This part of the data set looks for a crystal among 10 crystals that contain gallium whose mean nearest-neighbour distance is 2.378 Å, to within 0.020 Å. Candidates are calculated one after the other with TM in VASP 6.6.1. Before any calculation of the target property, the mean atomic mass of every candidate was already available, as listed below.

| candidate | structure | mean atomic mass (u) |
|---|---|---|
| GaSiCN | P3m1 | 30.96 |
| AlGa3Ru2 | C2 | 73.05 |
| Ga2CuPSeS | C222_1 | 57.50 |
| Zn2GaCuS4 | I-42m | 49.03 |
| Sr3Ga2O6 | I4/mmm | 45.30 |
| GaAuTe2 | I-42d | 130.47 |
| GaMo2C | P6_3/mmc | 68.41 |
| Mg2GaAgTe4 | I-42m | 92.08 |
| Sr3Ga2Se6 | I4/mmm | 79.65 |
| Ga2BiSb | P-4m2 | 117.55 |

Since earlier results for crystals that contain gallium show that those with a higher mean atomic mass mostly also have a larger mean nearest-neighbour distance, the mean atomic mass served as a guide in choosing the next candidate. A first calculation, for GaSiCN, returns 1.853 Å. To bring the value up, the search turns to Mg2GaAgTe4, which has a higher mean atomic mass of 92.08 u. Its result is 2.679 Å. A straight line through the last two results puts the target at a mean atomic mass of about 69.81 u. Of the candidates left, GaMo2C comes closest, with 68.41 u, and gives 2.269 Å. A linear estimate from the last two results suggests a mean atomic mass of about 74.70 u. Among the crystals not yet calculated, AlGa3Ru2 is the closest, at 73.05 u, and its result is 2.562 Å. The search ended after four runs without a match. Taken together, the results so far and the rule that guided the search point to a crystal with a mean atomic mass between 68.41 u and 73.05 u, but none of the untried candidates falls in that range. The closest result was that of GaMo2C, at 2.269 Å.